**Reaching a wanted minimum optical phonon frequency in Al2O3 (R-3c) by adjusting the biaxial strain in the (0001) plane**

For Al2O3 (R-3c), we look for the biaxial strain in the (0001) plane that brings the minimum optical phonon frequency to 309.2 cm⁻¹, allowing a deviation of 0.7 cm⁻¹, and we do so by running PBEsol calculations in VASP. The calculations, however, can be carried out only at -2.25, -1.5, -0.75 and 0 %, so any answer has to come from among these settings.

Starting at 0 %, we obtain 300.3 cm⁻¹.

The first run was made at one end of the range of settings, and its value came out too low. Only settings on one side of it are left to try, so we turn next to -0.75 %, which gives 304.2 cm⁻¹.

If we draw a straight line through the last two results, it meets the target at roughly -1.71 %. We therefore run at -1.5 %, the closest setting available, and obtain 307.8 cm⁻¹.

The direction was right and the step too short, so we continue to -2.25 % and find 311.4 cm⁻¹.

No available setting meets the target of 309.2 cm⁻¹. It lies between the results for -2.25 % and -1.5 %, which are neighbours, but both miss the tolerance. Of these, -1.5 % comes closest with 307.8 cm⁻¹, and linear interpolation places the target at about -1.79 %.